The goal is to find the thickness of a film with (001) faces that gives SiO2 (P4_12_12) a minimum direct gap of 3.67 eV, within 0.01 eV. Calculations with PBE in Quantum ESPRESSO are used for this. The calculations can only be done at 7.1, 8.9, 10.7 and 12.4 Å.

The search begins at 12.4 Å. Here the result is 3.75 eV.

A value above the target at the end of the range leaves only one direction open. The run with 8.9 Å comes next and gives 3.67 eV.

This value is close enough to 3.67 eV. No further runs are needed.